### Selecting from crystals that contain tungsten by formation energy

Target: a formation energy of -0.521 eV/atom ± 0.030 eV/atom, sought among 11 crystals that contain tungsten. Each candidate is a separate MACE-MPA-0 calculation in MACE. Values of mean nearest-neighbour distance from earlier calculations are listed for every candidate below.

| candidate | mean nearest-neighbour distance (Å) |
|---|---|
| W3Mo (Ama2) | 2.5953 |
| W4Mo3 (C2/m) | 2.7382 |
| WN (WC type) | 2.1677 |
| HfWN2 (P-3m1) | 2.2295 |
| PdPtW (Imm2) | 2.7461 |
| MgWN2 (P6_3/mmc) | 2.1628 |
| ZrWN2 (P-3m1) | 2.2213 |
| TaW2 (Fmmm) | 2.7540 |
| WMoSb2 (P-6m2) | 2.7178 |
| W3Mo5N8 (P-6m2) | 2.1593 |
| Ta3W (P4/mmm) | 2.8295 |

Among crystals that contain tungsten, a larger mean nearest-neighbour distance has mostly gone with a higher formation energy in earlier results. The search used this as a guide.

1. The search begins with MgWN2, whose formation energy comes out at -0.747 eV/atom.
2. The value is below the target, so HfWN2 is chosen for its larger mean nearest-neighbour distance of 2.2295 Å. Its result is -0.716 eV/atom.
3. Draw a straight line through the last two results. It reaches the target near a mean nearest-neighbour distance of 2.6491 Å. The closest remaining candidate is W3Mo (2.5953 Å), and it gives 0.135 eV/atom.

The search was closed at this point. Its rule, together with the values found so far, narrows the mean nearest-neighbour distance of the crystal sought to between 2.2295 Å and 2.5953 Å. None of the candidates still untried lies within that range, and the closest result remains HfWN2's, at -0.716 eV/atom.